**Finding the biaxial strain in the (100) plane that gives MgZn2O3 (I-4m2) a chosen minimum direct gap**

At what biaxial strain in the (100) plane is the minimum direct gap of MgZn2O3 (I-4m2) equal to 1.953 eV, within 0.002 eV? r2SCAN+D3(BJ) calculations in VASP give the answer. All geometries come from an earlier relaxation with PBEsol. The search is limited to -1, 0, +1 and +2 %, as runs at other settings are not possible.

First run: +1 %, result 1.891 eV. Too low. One point gives no direction, so the next run is at +2 %, with 1.822 eV. The last two results, joined by a straight line, hit the target at about +0.1 %. A run at 0 %, the nearest setting, gives 1.954 eV. That result is close enough to 1.953 eV. The search stops after three runs.